I looked for the biaxial strain in the (0001) plane at which the volume per atom of Zr4VC5 (R-3m) reaches 11.64 Å³, within 0.03 Å³, by calculating it with PBEsol in VASP 6.6.1. Only -1.5, -0.75, 0, +0.75 and +1.5 % can be used as settings.

The first run, at 0 %, gives 11.91 Å³.

The value so far is too high. Since stretching a crystal usually gives it more volume, I moved to −0.75 %, which gave 11.79 Å³.

A linear estimate from the last two points gives about −1.69 %, so I chose the nearest available setting, −1.5 %. This yields 11.66 Å³.

The value is within the tolerance, so the search was complete after three runs.

Below, each run mentioned in the text appears in the order in which I performed it.

| strain (%) | volume per atom (Å³) |
|---|---|
| 0 | 11.91 |
| −0.75 | 11.79 |
| −1.5 | 11.66 |